A crystal with a formation energy of −2.223 eV/atom within 0.080 eV/atom is sought among 13 crystals that contain tantalum. The calculations, performed one candidate at a time, employ PBE+D3(BJ) in VASP. Previously calculated values of the mean nearest-neighbour distance are available for all candidates and are reported in the table that follows.

| candidate | structure | mean nearest-neighbour distance (Å) |
|---|---|---|
| KYTaBiO6 | P4mm | 2.1640 |
| TaSbSe4 | Cm | 2.6141 |
| Ta2Se | P4/nmm | 2.7154 |
| ZrHfTa2Te8 | P2/m | 2.8292 |
| Ta2Pt2Se3S5 | Pm | 2.4491 |
| TaGaF5 | Immm | 1.9867 |
| TaSn2Te6 | P-3m1 | 2.9121 |
| LaTaCl8 | P2 | 2.4270 |
| TaBiTe4 | P2/m | 2.8433 |
| Ta2ZnS4 | P-3m1 | 2.4735 |
| TaWMo2S8 | P3m1 | 2.4177 |
| Ta2Te3S | P3m1 | 2.6845 |
| TaNbO4 | P-3m1 | 2.0761 |

Among crystals that contain tantalum, previous calculations indicate that a larger mean nearest-neighbour distance generally accompanies a higher formation energy, and the selection is made accordingly.

Calculation of the formation energy of Ta2Te3S, the first candidate, gives −0.495 eV/atom. The value lies above the target. The next candidate, TaNbO4, has a smaller mean nearest-neighbour distance of 2.0761 Å and gives −2.285 eV/atom. The target is reached by TaNbO4, which gives −2.285 eV/atom, after two runs in total.